At what pressure does the density of TaSn2Se3S3 (P3m1) come to 6.546 g/cm³? A result within 0.010 g/cm³ is accepted, and each run is made with LDA in GPAW 26.7.0. Calculations can be carried out at the following settings only: 0, 0.5, 1 and 1.5 GPa.

At 1.5 GPa, the calculation yields 6.622 g/cm³. The next setting is fixed by the observation that pressure raises the density. As the present value is too high, the run is made at 0.5 GPa. It gives 6.476 g/cm³. The linear estimate from the last two runs is about 0.98 GPa. Since 1 GPa is the nearest available setting, it is chosen, and it gives 6.553 g/cm³. The required value, 6.546 g/cm³, is reproduced within the tolerance, and the search is concluded.

In the table that follows, the runs are reproduced in the sequence in which they were carried out.

```
pressure (GPa)  density (g/cm³)
1.5                       6.622
0.5                       6.476
1                         6.553
```